This section searches 12 crystals that contain zinc for a density of 6.4 g/cm³ within 0.1 g/cm³, calculating one candidate at a time with PBE in the unnamed code.

For all candidates the mean atomic mass is available in advance. It is listed below.

| candidate | mean atomic mass (u) |
|---|---|
| ZnCdSb4 (F222) | 110.81 |
| Zn3Ag3Si2 (Pmm2) | 71.99 |
| MgZnAl3InO8 (Cm) | 29.53 |
| Zn2SeS (R3m) | 60.45 |
| Zn2Hg2TeSe2S (R3m) | 106.19 |
| Sr3Nb2ZnO9 (P-3m1) | 43.87 |
| MnZnS2 (Cm) | 46.11 |
| MgZn2Cd2S5 (R3m) | 54.02 |
| Zn3Be2Te3SeS (Pm) | 70.80 |
| CaZnIN (R3m) | 61.59 |
| Zn4Cd2Te3S3 (Cm) | 80.44 |
| ZnCdCo2O4 (Cm) | 44.96 |

Among crystals that contain zinc, a higher mean atomic mass has mostly gone with a higher density in earlier results, and the choice is made accordingly.

For MnZnS2, the first candidate, the calculation gives 3.7 g/cm³. Being below the target, the result points to a crystal with a higher mean atomic mass. For Zn2Hg2TeSe2S, with 106.19 u, the calculation gives 6.4 g/cm³. The crystal sought has thereby been found, after two runs in total.